I want the biaxial strain in the (001) plane at which the strain normal to the plane of Si2GeO6 (C222) reaches -3.7 %, within 0.4 %. I calculate it with MACE-MPA-0+D3(BJ) in MACE. The available settings are -3, -1.5, +1.5 and +3 %, and nothing in between.

At -3 % the result is 3.7 %. Current result: too high. Because a crystal that is stretched in a plane usually gets thinner across it, the next setting is +1.5 %. It gives -1.9 %. Drawing a straight line through the last two results, I expect the target at about +2.9 %. At +3 %, the nearest setting, the result is -3.9 %. That is within the tolerance, so I stop here.